The question is which thickness of a hydrogen-capped film with (11-20) faces gives Si3Sn (P3m1) an ionisation energy of 5.3 eV, allowing 0.1 eV. It is settled by r2SCAN calculations in VASP 6.6.1. Structural relaxation preceded these calculations and was done with PBE. Calculations are available only at the following settings: 6.1, 8.1, 10.1 and 12.2 Å.

The first run, at 10.1 Å, gives 4.7 eV. The result falls short of the target. To find the direction, a second run follows at 12.2 Å and yields 4.6 eV. The direction was wrong. At 8.1 Å, on the other side, the result is 4.9 eV. Moving further in the same direction, to 6.1 Å, gives 5.3 eV. With that, the result lies within the tolerance, and the search stops after four runs.